# Screening of crystals of three elements for a target longitudinal speed of sound

Which of 13 crystals of three elements has a longitudinal speed of sound of 5.2 km/s, within 0.2 km/s? The longitudinal speed of sound is calculated with LDA in CP2K, one candidate at a time. The following table lists the mean nearest-neighbour distance for every candidate, taken from earlier calculations.

```json
[
  {"candidate": "B4As3N", "structure": "P-43m", "mean nearest-neighbour distance (Å)": 1.818},
  {"candidate": "CsLaTe2", "structure": "R-3m", "mean nearest-neighbour distance (Å)": 3.336},
  {"candidate": "Ga3InP4", "structure": "P-43m", "mean nearest-neighbour distance (Å)": 2.373},
  {"candidate": "AlGa4As5", "structure": "I-4", "mean nearest-neighbour distance (Å)": 2.435},
  {"candidate": "MgZnTe2", "structure": "R3m", "mean nearest-neighbour distance (Å)": 2.653},
  {"candidate": "SiGe4Sn3", "structure": "P-43m", "mean nearest-neighbour distance (Å)": 2.486},
  {"candidate": "Al3CoCu", "structure": "P3m1", "mean nearest-neighbour distance (Å)": 2.386},
  {"candidate": "AlInAs2", "structure": "R3m", "mean nearest-neighbour distance (Å)": 2.479},
  {"candidate": "YCu2Pb", "structure": "Heusler", "mean nearest-neighbour distance (Å)": 2.841},
  {"candidate": "Cd2TeSe", "structure": "P3m1", "mean nearest-neighbour distance (Å)": 2.662},
  {"candidate": "Al3Bi2As", "structure": "P3m1", "mean nearest-neighbour distance (Å)": 2.574},
  {"candidate": "AlGa2N3", "structure": "I-4m2", "mean nearest-neighbour distance (Å)": 1.908},
  {"candidate": "Al4PN3", "structure": "P-43m", "mean nearest-neighbour distance (Å)": 1.974}
]
```

The search is guided by a trend seen in earlier results for crystals of three elements: where the mean nearest-neighbour distance is larger, the longitudinal speed of sound is mostly lower.

For the first candidate, MgZnTe2, the longitudinal speed of sound comes out as 3.8 km/s. To raise the result, a crystal with a smaller mean nearest-neighbour distance is taken: Ga3InP4 (2.373 Å). Its result is 5.8 km/s. By a linear estimate, the target lies at a mean nearest-neighbour distance of about 2.457 Å. The next candidate is AlGa4As5, nearest at 2.435 Å, with a result of 5.1 km/s. The result lies within the tolerance, so this crystal is the one sought. The search took three runs.